Among 8 crystals of space group P-1, which one has a band gap of 0.737 eV (within 0.030 eV)? We compute candidates singly with LDA in VASP. All structures were relaxed with PBE+D3(BJ) before these calculations.

The mean atomic mass is known beforehand for every candidate, as the table shows.

```
candidate,mean atomic mass (u)
MnReS4,61.6
SbI3Cl2F6,57.3
SbI3Cl8,65.5
Sn3Se2S4,71.4
SbI3F8,54.5
VAsO5,29.4
Re3Se4Cl,113.7
NbSe2Br2,82.1
```

Among crystals of space group P-1, a higher mean atomic mass mostly goes with a smaller band gap, according to earlier results. This guides our choice of candidates.

The search begins with VAsO5 and obtains 1.323 eV. Since the value is too high, we choose Sn3Se2S4, with a higher mean atomic mass of 71.4 u, and obtain 0.726 eV. This meets the target 0.737 eV, so this crystal is the one we look for. The search ends after two runs.